At which strain along [1-100] under uniaxial stress does Ge3N4 (P6_3/m) reach a band gap of 4.004 eV, within 0.008 eV? This is determined by calculations with B3LYP in VASP. Input structures: relaxed with PBEsol. Calculations are available only at 0, +0.75, +1.5 and +2.25 %.

A first calculation at 0 % gives 4.046 eV. After the first run, at a boundary setting, the value exceeded the target. The search continues on the one remaining side with +0.75 %, which yields 3.999 eV. This is within the tolerance, and the search ends. Interpolation between runs places exactly 4.004 eV at about +0.670 %.